Which of these 9 crystals of three elements has a density of states near the Fermi level of 0.51 states/eV per atom, within 0.01 states/eV per atom? We find out by calculating density of states near the Fermi level for one candidate after another with r2SCAN in VASP. The geometries come from an earlier relaxation with r2SCAN+D3(BJ). Here's the mean atomic mass of each candidate, which we already know:

| candidate | mean atomic mass (u) |
|---|---|
| NbSnSe4 (C2/m) | 87.9 |
| TaPtS4 (P2/m) | 84.0 |
| NbSnS4 (C2/m) | 56.6 |
| PtTeSe (P6_3mc) | 133.9 |
| TaSnSe4 (P2/m) | 102.6 |
| TiSeS (P3m1) | 53.0 |
| TaPtSe4 (P2/m) | 115.3 |
| HfTaSe4 (P-3m1) | 112.6 |
| TaPtTe4 (P2/m) | 147.7 |

Here's a helpful pattern: among crystals of three elements, the mean atomic mass and the density of states near the Fermi level tend to rise together. A higher mean atomic mass mostly means a higher density of states near the Fermi level. Starting with TiSeS, the result is 0.17 states/eV per atom. Since the result is below the target, we pick PtTeSe with its higher mean atomic mass of 133.9 u. That gives 0.55 states/eV per atom. The linear estimate from the last two results says mean atomic mass should be about 125.4 u. We take TaPtSe4, with 115.3 u, the closest left, and get 0.51 states/eV per atom. So this is the crystal we were looking for.